The question addressed here is the strain along [001] under uniaxial stress needed for the maximum zone-centre phonon frequency without LO shift of SiGe (Pmma) to reach 505.1 cm⁻¹ within 0.9 cm⁻¹. It is answered by Tersoff calculations run in LAMMPS. Calculations are available only at 0, +1.2, +2.4 and +3.6 %.

Beginning at +3.6 %, the calculation returns 498.2 cm⁻¹. A value that is too low at the extreme setting of the range leaves only one direction open. The search continued with +1.2 % and obtained 506.8 cm⁻¹. The runs at +1.2 % and +3.6 % fall on either side of the target. A run at +2.4 %, between the two, gives 502.5 cm⁻¹. The neighbouring settings +1.2 % and +2.4 % give results on either side of 505.1 cm⁻¹, both outside the tolerance. No setting in the search satisfies it. The best available is +1.2 %, with 506.8 cm⁻¹, while a linear estimate puts the target at about +1.7 %.